Screening crystals of space group P4mm for a set value of formation energy

This search runs through 9 crystals of space group P4mm to find a formation energy of -0.5547 eV/atom, allowing 0.0300 eV/atom. Calculations with r2SCAN in GPAW are done for one crystal at a time. The table gives the known mean atomic mass for every candidate.

```
candidate    mean atomic mass (u)
CdSn2Pb2Te5                 140.2
Cu3S2                        51.0
Cu3Te2                       89.2
WMoSe6                       94.2
Ti2Ta2Cu5Ag                  88.3
Al5CoNi3Cu                   43.3
GaAgTeSe                     96.0
SnPbCl2F2                    72.5
Cu3Se2                       69.7
```

For crystals of space group P4mm, earlier results indicate that the formation energy is mostly higher where the mean atomic mass is higher. This serves as a guide.

Starting with WMoSe6, the result is 0.0718 eV/atom. This is too high, so a crystal with a lower mean atomic mass is next: Cu3Se2, with 69.7 u. It gives -0.1365 eV/atom. A value above the target calls for a lower mean atomic mass. The choice is Cu3S2, whose mean atomic mass is 51.0 u, and its result is -0.1788 eV/atom. To bring the value down, a candidate with a lower mean atomic mass is taken: Al5CoNi3Cu, at 43.3 u. The result is -0.5682 eV/atom. This crystal fulfils the condition. The search ends after four runs.